The question here is at which pressure the band gap of GaN (zinc blende) reaches 2.20 eV, within 0.01 eV. We answer it with r2SCAN calculations in GPAW. The choice is limited to 0, 2, 4, 6 and 8 GPa. Runs at other settings are not possible.

Our starting point is 4 GPa, which gives 2.27 eV. Too high so far. We need a second point to see the trend, and a run at 6 GPa gives 2.33 eV. A linear estimate from the last two runs puts the target near 1.7 GPa. We run at 2 GPa, the closest setting available, and get 2.21 eV. With this result inside the tolerance, the search is complete. It took three runs in total.